Finding a wanted band gap among crystals that contain chlorine

The question is which of 9 crystals that contain chlorine has a band gap of 3.482 eV, within 0.100 eV. I calculated the band gap for one candidate at a time, with TPSS in Quantum ESPRESSO 7.5. The crystal structures had been relaxed beforehand with r2SCAN, a different method from the one used here. The candidates and their known mean atomic mass:

| candidate | structure | mean atomic mass (u) |
|---|---|---|
| Sr2IBr2Cl | P3m1 | 83 |
| Rb12IBr10Cl | C2/m | 83 |
| CaCl2 | Pnnm | 37 |
| KICl2 | R-3m | 59 |
| K2PtCl4 | P4/mmm | 59 |
| Cs2TiCl6 | Fm-3m | 58 |
| Sr4Cl5F3 | P-43m | 49 |
| CaCl2 | fluorite | 37 |
| Cs2Cd2Br3Cl3 | R-3m | 84 |

Among crystals that contain chlorine, a higher mean atomic mass mostly goes with a smaller band gap. That is what earlier results show. It guided my choice here. The first candidate is Sr4Cl5F3. Its band gap comes out as 5.699 eV. The result is above the target. I moved to a crystal with a higher mean atomic mass, Sr2IBr2Cl with 83 u. It comes out at 3.543 eV. So this is the crystal that meets 3.482 eV.